The question addressed here is which share of Y replaced by Sc gives YNiBi (half-Heusler) a longitudinal speed of sound of 4.30 km/s, to within 0.01 km/s. Runs are carried out with PBEsol in VASP 6.6.1. The available runs are restricted to 0, 25, 50, 75 and 100 %.

At 50 %, the starting point, the result is 4.36 km/s.

Too high so far. A second run, needed to establish the direction, is made at 75 % and returns 4.43 km/s.

On a linear estimate from the two most recent runs, the target lies near 29 %. A run at 25 %, the nearest available setting, gives 4.30 km/s.

The result is within tolerance, which concludes the search.

For reference, the runs are summarised below in the sequence in which they were made.

| share replaced (%) | longitudinal speed of sound (km/s) |
|---|---|
| 50 | 4.36 |
| 75 | 4.43 |
| 25 | 4.30 |